The maximum zone-centre phonon frequency without LO shift of Cd2HgS3 (I-4m2) and the biaxial strain in the (001) plane that delivers it

We set out to find which biaxial strain in the (001) plane gives Cd2HgS3 (I-4m2) a maximum zone-centre phonon frequency without LO shift of 272.4 cm⁻¹, within 1.0 cm⁻¹, by calculating with PBEsol in VASP 6.6.1. The calculations can only be run at a fixed set of settings, however: -2, -1, 0, +1 and +2 %.

Starting at −1 %, we obtain 286.7 cm⁻¹. The result lies above the target. To learn which way to move, we need a second point, so the next run is at 0 %. It comes out at 282.0 cm⁻¹.

The linear estimate from the two latest runs is about +2.0 %. Running at +2 %, the nearest possible setting, gives 272.2 cm⁻¹. That is within the tolerance, so the search stops here.